Among 11 crystals of three elements, I search for a transverse speed of sound of 2.63 km/s within 0.06 km/s, using GFN1-xTB in tblite 0.8.0 for one candidate after another.

Below, the candidates are listed with their known mean atomic mass.

| candidate | structure | mean atomic mass (u) |
|---|---|---|
| AlInP2 | P-4m2 | 50.9 |
| AlGa2As3 | Cc | 65.2 |
| Ga3As2P | I-4m2 | 65.0 |
| Si3GeSn4 | Cm | 79.0 |
| AlB3P4 | P-43m | 22.9 |
| AlIn2P3 | P3m1 | 58.3 |
| Al4AsP3 | P-43m | 34.5 |
| V4CN3 | Pm-3m | 32.2 |
| Ga4SbAs5 | Cm | 77.5 |
| Al3AsP2 | P3m1 | 36.3 |
| Al3Ga4As7 | C2 | 63.2 |

I chose candidates with this in mind: among crystals of three elements, earlier results show that the transverse speed of sound is mostly lower where the mean atomic mass is higher.

Ga4SbAs5 comes first, and its transverse speed of sound is 2.21 km/s. That is too low, so I take a crystal with a lower mean atomic mass next: AlGa2As3, with 65.2 u. It gives 2.52 km/s. Drawing a straight line through the last two results, I expect the target at a mean atomic mass of about 60.8 u. Al3Ga4As7, with 63.2 u, is nearest and gives 2.52 km/s. The last result falls short, so I turn to AlIn2P3, whose mean atomic mass of 58.3 u is lower. This gives 2.60 km/s. With this result, the search is complete. This is the crystal I was after.